Search over biaxial strain in the (0001) plane for a wanted mean nearest-neighbour distance of ZnCdTe2 (R3m)

The biaxial strain in the (0001) plane at which the mean nearest-neighbour distance of ZnCdTe2 (R3m) reaches 2.697 Å, within 0.001 Å, was determined by calculations with PBE in VASP. Calculations are restricted to the settings -3.6, -2.4, -1.2 and 0 %, and no others can be run.

The search was started at 0 %, where 2.726 Å was obtained. Because the result so far was too high and stretching a crystal usually moves its atoms apart, -1.2 % was chosen next. It gave 2.716 Å. By a linear estimate through the last two runs, about -3.5 % would be needed. At -3.6 %, the nearest setting available, 2.697 Å was obtained. This agrees with the target of 2.697 Å within the tolerance. In total, three runs were made.